Target: electron affinity equal to 4.39 eV within 0.09 eV, among 10 sheets that contain selenium. Method r2SCAN, code VASP, one candidate per run. For reference, here is the band gap of every candidate, taken from earlier calculations:

| candidate | band gap (eV) |
|---|---|
| Tl2Se | 1.5 |
| Pt2SnSe4S2 | 1.9 |
| SnAsSe | 2.0 |
| Sn3Te2Se4 | 0.2 |
| Ga8Se5S3 | 2.6 |
| Al2In2SeS3 | 2.6 |
| Hf2TeSe2S | 0.5 |
| Al6TeSe5 | 2.3 |
| Sb2AsPSe8 | 0.7 |
| ZrSn2Se6 | 0.6 |

Earlier results for sheets that contain selenium show that those with a larger band gap mostly have a smaller electron affinity. That guides the choice here.

The calculated electron affinity of Ga8Se5S3, the first candidate, is 3.62 eV. That is below target. Next is Pt2SnSe4S2, with a smaller band gap of 1.9 eV. Result: 4.34 eV. That is close enough to 4.39 eV to be within the tolerance, so this crystal is the one sought.